## Finding a crystal with the right volume per atom among crystals that contain gallium

Which of these 14 crystals that contain gallium has a volume per atom of 22.72 Å³? We accept anything within 0.50 Å³ and check candidates one by one with LDA calculations in Quantum ESPRESSO 7.5.

For every candidate we already know the mean atomic mass, listed below.

```
candidate           mean atomic mass (u)
La2ScGaO6 (R-3)                    48.85
GaSi (CsCl type)                   48.90
GaInAs2 (R3m)                      83.60
GaCo (CsCl type)                   64.33
LiGa2Ru (Heusler)                  61.86
GaIn2N3 (P-3m1)                    56.90
Ga2InAs3 (P3m1)                    79.84
ZnGa2Se4 (I-4)                     74.39
GaAl3N4 (Pm-3m)                    25.84
GaInPt4 (P-6m2)                   160.81
Sr3Ga3Si2GeH3 (R3)                 50.32
YGaN2 (P3m1)                       46.66
MgGa5P4 (R3m)                      49.68
AlGa2InAs4 (I-42m)                 72.62
```

We can use a trend from earlier results: among crystals that contain gallium, the mean atomic mass and the volume per atom mostly rise together. So when the volume per atom should be larger, we pick a candidate whose mean atomic mass is higher. We begin with Ga2InAs3. The calculation gives 23.84 Å³. The result exceeds the target. The next choice, ZnGa2Se4, has a lower mean atomic mass of 74.39 u and gives 22.60 Å³. This is the crystal we were looking for, so the search ends here.